Target: a bulk modulus of 117.10 GPa, within 2.00 GPa. Candidates: 16 crystals of space group P4/mmm that contain sulfur. Each is calculated with PET-MAD-S 1.6 in UPET, one at a time.

Earlier calculations give the mean nearest-neighbour distance for each candidate. These values are listed below.

| candidate | mean nearest-neighbour distance (Å) |
|---|---|
| W3MoS12 | 2.325 |
| MgPbS2 | 2.839 |
| BaAlS2F | 2.406 |
| Sn3PbSeS3 | 2.959 |
| Ge2SeS | 2.767 |
| CaMgS2 | 2.740 |
| MgZn3Sb2S | 2.641 |
| LaSc2S4Cl | 2.558 |
| WTeS6 | 2.364 |
| GeSnSeS | 2.865 |
| Cd6TeSe2S3 | 2.756 |
| ReWS6 | 2.320 |
| LaSc2S4Br | 2.590 |
| WMoS6 | 2.326 |
| Sn2Pb2SeS3 | 2.975 |
| NbSF2 | 2.116 |

Earlier data on crystals of space group P4/mmm that contain sulfur show a trend. A larger mean nearest-neighbour distance mostly comes with a lower bulk modulus.

The first candidate is Sn3PbSeS3. Its bulk modulus comes out at 53.57 GPa. The value is below the target, so we pick a smaller mean nearest-neighbour distance. WTeS6 has 2.364 Å and gives 53.39 GPa. The result for WTeS6 moved away from the target, against the rule of thumb. The mean nearest-neighbour distance is not all that counts. The search continues. To bring the value up, a crystal with a smaller mean nearest-neighbour distance is chosen. This is ReWS6 (2.320 Å), which gives 135.05 GPa. The result exceeds the target. We move to WMoS6, with a larger mean nearest-neighbour distance of 2.326 Å, and get 111.47 GPa. To bring the value up, a crystal with a smaller mean nearest-neighbour distance is chosen. This is W3MoS12 (2.325 Å), which gives 115.80 GPa. That is within the tolerance, so this crystal is the one sought. The search took five runs.